We search 11 crystals of four elements for one with a longitudinal speed of sound of 4.679 km/s, within 0.080 km/s, and calculate each candidate in turn with PBEsol in VASP.

For each candidate we already know the mean atomic mass, as listed below.

| candidate | structure | mean atomic mass (u) |
|---|---|---|
| AlIn5As5P | Pmm2 | 83.9 |
| Y4HfTi3O14 | R-3m | 41.0 |
| Al3InSb2As2 | Amm2 | 73.6 |
| Mg3Cd3Te5Se | P3m1 | 93.9 |
| SrSn2PbO6 | Pmm2 | 62.8 |
| ZnCdNiSn | P3m1 | 88.8 |
| MgPbSeS | R3m | 85.6 |
| Na3P2NO6 | Imm2 | 20.1 |
| Be2SiSnAs4 | I-4 | 58.1 |
| Sr2BN2Cl | R-3m | 41.6 |
| Al4Sb2AsP | I-42m | 57.2 |

The choice of candidates follows earlier results for crystals of four elements, in which those with a higher mean atomic mass mostly show a lower longitudinal speed of sound. Our first calculation, for AlIn5As5P, yields 4.322 km/s. Since the value is too low, we try SrSn2PbO6, which has a lower mean atomic mass (62.8 u). It gives 5.705 km/s. Fitting a straight line to the last two results gives about 78.5 u for the mean atomic mass. The closest candidate left is Al3InSb2As2 (73.6 u), which yields 4.674 km/s. The search therefore ends with this crystal as the one we are looking for.